At which shear strain between [100] and [001] does the mean nearest-neighbour distance of TaP (I4_1md) reach 2.5257 Å, within 0.0008 Å? This is answered with PBE calculations in CP2K. Calculations can be carried out only at the following settings: 0, +1.12, +2.25 and +3.38 %.

A first run at +1.12 % yields 2.5275 Å. To find the direction, a second run is made at +3.38 %, because the first value is too high. The result is 2.5185 Å. Between +1.12 % and +3.38 % the target is crossed, so a run at +2.25 % follows, giving 2.5235 Å. Since +1.12 % and +2.25 % are adjacent settings whose results enclose the target of 2.5257 Å, no further setting can be tried, and neither result is within the tolerance. The closest value is 2.5275 Å, from +1.12 %. By linear interpolation, the target would be reached at about +1.6 %.